The mean nearest-neighbour distance of WMoSe2S2 (Cm) should come to 2.4386 Å, within 0.0005 Å. The question is which shear strain between [010] and [001] achieves this. Runs with PBE+D3(BJ) in the unnamed plane-wave code are used to find out. Settings are fixed in advance. They are 0, +1.2, +2.4 and +3.6 %, and runs are possible at these only.

A first calculation at 0 % gives 2.4443 Å.

Run one sat at the edge of the available settings. It came out too high. The remaining candidates all lie on one side. Next is +2.4 %. Its value is 2.4388 Å. This lies within the tolerance. The search took two runs.